Target: a mean nearest-neighbour distance of 2.53 Å for ZnS (zinc blende), within 0.01 Å, reached by adjusting the share of Zn replaced by Cd. Each run is a PBEsol calculation in VASP 6.6.1. No settings other than 0, 25, 50, 75 and 100 % are available for runs.

At 50 %, the first result is 2.38 Å. The result falls short of the target. To learn the direction, a second run is made at 0 %. It gives 2.32 Å. The direction was wrong. A run on the other side, at 75 %, gives 2.41 Å. Not far enough yet. Continuing in the same direction, the run at 100 % gives 2.53 Å. This result lies within the tolerance, so no further runs are needed. Total: four runs.